For Al2In5As6P (Imm2), the question is what biaxial strain in the (001) plane gives a volume per atom of 26.064 Å³, within 0.020 Å³. Runs at different settings were calculated in UPET with PET-OMat-S+D3(BJ). Calculations can only be carried out at the following settings: -1.5, -1, -0.5 and 0 %.

Starting at 0 %, the calculated value is 26.349 Å³. Because stretching a crystal usually gives it more volume, and the value at this point is too high, it makes sense to move to −0.5 %. This run gave 26.233 Å³. A straight line through the last two runs reaches the target at about −1.23 %. The nearest setting available is −1 %, which gives 26.114 Å³. The change went the right way without reaching the target. Going further, to −1.5 %, gives 25.992 Å³. Between −1.5 % and −1 % there are no further settings to try, and the target of 26.064 Å³ lies between their results without either being within the tolerance. The closest result is 26.114 Å³, obtained with −1 %. A straight line between the two points crosses the target at about −1.20 %.